### Finding the pressure that gives CaSe (rock salt) a chosen mean nearest-neighbour distance

The task is to find the pressure at which CaSe (rock salt) has a mean nearest-neighbour distance of 2.8737 Å, within 0.0030 Å, using PBEsol in VASP 6.6.1. Calculations are available only at 0, 1, 2 and 4 GPa.

Starting at 0 GPa, the value is 2.9378 Å. 2 GPa comes next and gives 2.9031 Å. It was chosen because the value so far is too high and pressure usually brings the atoms closer together. A straight line through the last two runs reaches the target at about 3.7 GPa. The nearest available setting, 4 GPa, gives 2.8730 Å. The search therefore ends, since the result is within the tolerance.

Below, each run appears in the order in which it was made.

```
pressure (GPa)  mean nearest-neighbour distance (Å)
0                                            2.9378
2                                            2.9031
4                                            2.8730
```